Out of 13 crystals that contain vanadium, which one has a formation energy of −0.70 eV/atom (within 0.05 eV/atom)? To find out, we calculated the formation energy for the candidates one after the other, using PET-MAD-S 1.6 in UPET.

From earlier calculations we already know the volume per atom for every candidate. These values are shown here:

| candidate | structure | volume per atom (Å³) |
|---|---|---|
| TaNb2VN4 | R3m | 10.3 |
| Ti2Ta2VC5 | R-3m | 10.3 |
| Hf2TaNbV8 | R3m | 15.7 |
| VHgPb3P4 | P-43m | 27.3 |
| V2WC3 | P-62c | 9.6 |
| V4Au5 | I4/mmm | 15.8 |
| ThVB4 | Cmmm | 10.8 |
| TaVAl6 | P4/mmm | 15.0 |
| Zr3V2Ru3Si | P-6 | 16.5 |
| TaVW2 | Pmmm | 15.8 |
| VZn6Mo | P4/mmm | 13.7 |
| TiVCN | R3m | 9.3 |
| TiVC2 | R-3m | 9.6 |

Our choice was guided by earlier results for crystals that contain vanadium, where those with a larger volume per atom mostly also have a higher formation energy. We started with VHgPb3P4, which gives 0.17 eV/atom. The value is above the target, so we picked Zr3V2Ru3Si, which has a smaller volume per atom (16.5 Å³). Its result is −0.43 eV/atom. From a straight line through the last two results, the target lies at a volume per atom of about 11.6 Å³. The nearest candidate left is ThVB4, with 10.8 Å³, giving −0.72 eV/atom. So this is the crystal we were looking for.